The aim is the pressure that brings the minimum direct gap of ZrHfSi2O8 (I-4m2) to 6.01 eV within 0.02 eV. The calculations use r2SCAN in the unnamed plane-wave code. Calculations are available only at 0, 3, 6 and 12 GPa.

The calculation at 0 GPa, the starting point, gives 5.66 eV. Because the first run, at the end of the range, produced a value below the target, the search continued on the only side left. The run at 6 GPa gave 5.84 eV. A straight line through the two most recent points meets the target near 11.7 GPa. The run at 12 GPa, the nearest possible setting, yields 6.00 eV. With this, the search for 6.01 eV is complete after three runs.

The table below lists every run described above, in chronological order.

<table>
<tr><th>pressure (GPa)</th><th>minimum direct gap (eV)</th></tr>
<tr><td>0</td><td>5.66</td></tr>
<tr><td>6</td><td>5.84</td></tr>
<tr><td>12</td><td>6.00</td></tr>
</table>